The mean nearest-neighbour distance of HfSnO4 (P-42_1m) should come to 2.039 Å (tolerance 0.002 Å). The strain along [110] under uniaxial stress is varied, and each setting is calculated with PBEsol in VASP. We can set up runs at -3, -1.5, 0, +1.5 and +3 % and at no other setting.

First run at -1.5 %: 2.052 Å. Stretching a crystal usually moves its atoms apart. With the value too high, that points to -3 % as the next setting. Result: 2.038 Å. That is within the tolerance of the target, so the search stops here. Exactly 2.039 Å lies at about -2.89 % by interpolation between runs.